Which biaxial strain in the (0001) plane gives SiC (P6_3mc) a mean nearest-neighbour distance of 1.886 Å, to within 0.001 Å? We find out by calculating with PET-OMAD-S in UPET. Here the calculations cover 0, +1.2, +2.4 and +3.6 % and no other settings.

We start at +1.2 % and get 1.896 Å.

Right now we are too high. Here the physics helps: stretching a crystal usually moves its atoms apart. That points us to 0 %, which gives 1.886 Å. This one lands close enough to 1.886 Å, inside the tolerance, and the search ends.